The aim is to find the pressure at which the lattice parameter a of VZn3 (Cu3Au type) reaches 3.6784 Å, within 0.0030 Å. Calculations with LDA in GPAW are used to answer this. Because the runs were restricted to 0, 2, 4 and 8 GPa, intermediate settings are not considered here.

For the first run, at 8 GPa, the value obtained is 3.6518 Å. It is known that pressure usually shortens the lattice parameters. With the current value too low, the search therefore continues at 2 GPa, where the result is 3.6942 Å. Drawing a straight line through the two most recent results puts the target near 4.2 GPa. The closest setting that can be used, 4 GPa, yields 3.6791 Å. At 4 GPa, the result of 3.6791 Å lies within the tolerance, so the search is complete after three runs.